At which share of Zn replaced by Mg does the density of Zn5CdTe6 (Cm) come to 5.7 g/cm³, within 0.1 g/cm³? To answer this, SevenNet-l3i5+D3(BJ) calculations are run in SevenNet at several settings. The set of settings for which runs can be carried out is fixed to 0, 20, 60, 80 and 100 %.

A first run is made at 100 %. It gives 4.2 g/cm³. Because the first run was made at an extreme setting and came out too low, every remaining choice lies on one side of it. The workflow therefore moves to 60 %, and this run returns 4.7 g/cm³. The change was in the right direction but too small. Moving further, to 0 %, gives 5.7 g/cm³. This result is within the tolerance, so the search ends here.

For reference, the following table gives each run in sequence, as it was performed.

| share replaced (%) | density (g/cm³) |
|---|---|
| 100 | 4.2 |
| 60 | 4.7 |
| 0 | 5.7 |